Step by step: reaching a chosen mean nearest-neighbour distance in Zn2TeSe (P3m1) by changing the biaxial strain in the (10-10) plane

At which biaxial strain in the (10-10) plane does the mean nearest-neighbour distance of Zn2TeSe (P3m1) reach 2.486 Å, within 0.002 Å? We answer this with calculations using Stillinger-Weber in LAMMPS. Runs are available at -2, -1, 0, +1 and +2 % and at no other settings.

Our starting point is 0 %, which gives 2.510 Å.

A value that is too high can be corrected with some basic physics: stretching a crystal usually moves its atoms apart. So we move to -1 %. This gives 2.497 Å.

A straight line through the last two runs reaches the target at about -1.8 %. The nearest available setting is -2 %, which gives 2.485 Å.

This result is close enough to the target, so the search stops after three runs.